# Identification of a crystal with a target mean nearest-neighbour distance among crystals that contain calcium

Among 9 crystals that contain calcium, the one with a mean nearest-neighbour distance of 2.57 Å, within 0.03 Å, was sought. The mean nearest-neighbour distance was calculated for one candidate at a time at the PBEsol level with GPAW.

The table below summarizes the mean atomic mass of the candidates, which was known prior to the search.

| candidate | mean atomic mass (u) |
|---|---|
| CaTaFe4 (F-43m) | 74.07 |
| CsRbCa2I6 (P4/mmm) | 105.99 |
| CaCuS2 (P4/mmm) | 41.94 |
| CaZn2N2 (P2/m) | 39.77 |
| SrCaTiSnO6 (Pmmm) | 39.03 |
| CaMgGe (half-Heusler) | 45.67 |
| CaHfSnPbO6 (Pmm2) | 64.05 |
| CaHf2PbO6 (P4/mmm) | 70.03 |
| Ca2AsBr (R-3m) | 58.75 |

Earlier results for crystals that contain calcium show that those with a higher mean atomic mass mostly have a larger mean nearest-neighbour distance. This trend was used to guide the choice of candidates.

A value of 2.04 Å was obtained for the first candidate, CaZn2N2. The result lay below the target. Accordingly, a candidate with a higher mean atomic mass was selected, namely CaHfSnPbO6 (64.05 u), which gave 2.12 Å. As the value was too low, CaTaFe4 was taken next because of its higher mean atomic mass of 74.07 u. A value of 2.58 Å was obtained. Agreement within the tolerance was thereby obtained, and the search among the crystals was ended after three runs.